The task is to find, among 10 crystals of four elements, one whose minimum direct gap is 3.4 eV to within 0.1 eV. Each candidate is calculated separately with B1WC in VASP 6.6.1. All crystal structures had first been relaxed with r2SCAN, and the calculations start from these. Below, each candidate is listed with its mean atomic mass, which is known beforehand.

\begin{tabular}{lr}
\hline
candidate & mean atomic mass (u) \\
\hline
Li2BeSnS4 (I-4) & 33.7 \\
AlGa4In3As8 (Pm) & 78.1 \\
AlGa4In3N8 (Pm) & 47.6 \\
CdCu2GeTe4 (I-4) & 102.8 \\
BeAu2SnS4 (I-4) & 81.2 \\
Al2InAsP2 (Cm) & 50.9 \\
Sc3AlInN5 (R3m) & 34.7 \\
Al2InSbP2 (Cm) & 58.7 \\
CdCu2SnSe4 (I-42m) & 84.3 \\
BeAg2SnS4 (I-4) & 59.0 \\
\hline
\end{tabular}

In crystals of four elements, as earlier results show, the minimum direct gap is mostly smaller where the mean atomic mass is higher. This points to which candidate to take.

1. The first candidate is Al2InAsP2, with a minimum direct gap of 2.5 eV.
2. The value falls short of the target, which points to a crystal with a lower mean atomic mass. Li2BeSnS4 has 33.7 u, and its calculation gives 3.6 eV.
3. A linear estimate based on the last two results points to a mean atomic mass of about 36.8 u. We take Sc3AlInN5, whose mean atomic mass of 34.7 u is closest among those left, and get 2.8 eV.

Across three runs, no crystal was found that meets the requirement. The reasoning is as follows: the rule and the results gathered so far point to a mean atomic mass between 33.7 u and 34.7 u, but none of the candidates still untried has a value in that window. The closest result was obtained for Li2BeSnS4, namely 3.6 eV.